I go through 10 films with (101) faces one by one, calculating the surface energy with PBE in CP2K, until one is within 0.04 J/m² of 1.71 J/m².

The mean nearest-neighbour distance of every candidate is known from earlier calculations. I list them here.

```
candidate	crystal structure	film	mean nearest-neighbour distance (Å)
Pt2Si(101)	I4/mmm	9.8 Å	2.4251
Al4CuPt(101)	P4/mmm	13.4 Å	2.5113
WGe2(101)	I4/mmm	9.3 Å	2.6644
Bi2SeO2(101)	I4/mmm	3.7 Å	2.3305
TiAl(101)	P4/mmm	13.9 Å	2.7855
BaCr2As2(101)	I4/mmm	7.8 Å	2.6509
NiW2(101)	I4/mmm	8.9 Å	2.5467
CoPtSi4(101)	P4/mmm	9.6 Å	2.3451
BaRu2As2(101)	I4/mmm	11.9 Å	2.6333
SrNi2As2(101)	I4/mmm	3.9 Å	2.4355
```

Among films with (101) faces, a larger mean nearest-neighbour distance has mostly gone with a higher surface energy in earlier results, so I let the mean nearest-neighbour distance guide my choice. Run 1 is SrNi2As2(101), giving 0.69 J/m². Too low, so next a crystal with a larger mean nearest-neighbour distance: BaCr2As2(101), at 2.6509 Å. It gives 0.76 J/m². The result is too low. Next is TiAl(101), with a mean nearest-neighbour distance of 2.7855 Å, which is larger. It gives 1.72 J/m². This is the crystal sought. Search finished after three runs.